# Finding a target minimum direct gap among crystals that contain zinc

We search 12 crystals that contain zinc for a minimum direct gap of 1.215 eV, within 0.080 eV, running PBE+D3 in GPAW 26.7.0 on a single candidate at each step. All calculations use structures relaxed beforehand with PBEsol.

We already know the mean atomic mass of each candidate. The values follow.

\begin{tabular}{lr}
\hline
candidate & mean atomic mass (u) \\
\hline
CaZn2P2 (P-3m1) & 46.6 \\
Mg2ZnCdO4 (P3m1) & 36.3 \\
MgZn5O6 (R3) & 37.3 \\
MgZn2O3 (Cm) & 33.8 \\
MgZnGeSnO6 (R3) & 37.7 \\
ZnCd2HgS4 (P3m1) & 77.4 \\
CaZnC2O6 (R-3) & 22.5 \\
Zn3CdO4 (P3m1) & 46.6 \\
Mg2ZnHgSe4 (Cm) & 78.8 \\
Zn2TeSe (R3m) & 84.3 \\
Zn3Cd3SeS5 (P3m1) & 64.4 \\
Mg2ZnCdO4 (P4/mmm) & 36.3 \\
\hline
\end{tabular}

For crystals that contain zinc, earlier results indicate that the mean atomic mass and the minimum direct gap mostly move in opposite directions. The search therefore picks candidates by their mean atomic mass.

The first candidate is CaZn2P2, with a minimum direct gap of 1.100 eV. To bring the result up toward the target, we choose a lower mean atomic mass: MgZn5O6 with 37.3 u, giving 1.201 eV. With this result, the crystal matches the target, and the search finishes.